I want to find the thickness of a film with (111) faces at which the band gap of SrF2 (fluorite) reaches 6.30 eV, within 0.01 eV, using PBE calculations in VASP 6.6.1. For this, I am restricted to runs at 6.8, 10.1, 13.5 and 16.9 Å.

I started at 10.1 Å and got 6.27 eV. That falls short of the target. I needed a second point to see the direction and took 16.9 Å: 6.32 eV.

The target lies between the results at 10.1 Å and 16.9 Å, so I tried 13.5 Å, which lies between them. It gives 6.30 eV. Close enough to 6.30 eV. Search done.

The table below collects the runs from this entry in the order I ran them.

```
thickness (Å)  band gap (eV)
10.1                    6.27
16.9                    6.32
13.5                    6.30
```